### Choice of pressure for a target volume per atom of FePb2BiO6 (Fm-3m)

The volume per atom of FePb2BiO6 (Fm-3m) should reach 13.753 Å³, within 0.040 Å³. The pressure needed for this is found by MACE-MPA-0 calculations in MACE 0.3.16. The available settings are limited to 0, 2.5, 5 and 7.5 GPa.

The first run, at 0 GPa, gives 14.111 Å³. As the value is too high and pressure lowers the volume per atom, the next run uses 5 GPa. The result is 13.673 Å³.

The results at 0 GPa and 5 GPa bracket the target. A run at 2.5 GPa, between them, gives 13.877 Å³. None of the available settings meets the target. The results for 2.5 GPa and 5 GPa, which are neighbours, enclose 13.753 Å³ but both lie outside the tolerance. Of the two, 5 GPa is closer, with 13.673 Å³. Linear interpolation gives an estimate of about 4.0 GPa.